Aim: find the pressure at which Rh (fcc) has a Grüneisen parameter of 2.13, within 0.01. Calculations with PBEsol in Quantum ESPRESSO. Available settings for the runs: 0, 5, 10, 15 and 20 GPa. No other values can be run.

The first calculation, at 0 GPa, yields 2.29. The starting setting was the end of the available range, and its value was too high. The search can move in one direction only. Next: 10 GPa, giving 2.18. A straight line through the last two runs reaches the target at about 14.5 GPa. Nearest available setting 15 GPa: 2.13. That meets the target 2.13 within tolerance. Search stopped after three runs.

All runs described above are listed below in the order they were made.

| pressure (GPa) | Grüneisen parameter at 300 K |
|---|---|
| 0 | 2.29 |
| 10 | 2.18 |
| 15 | 2.13 |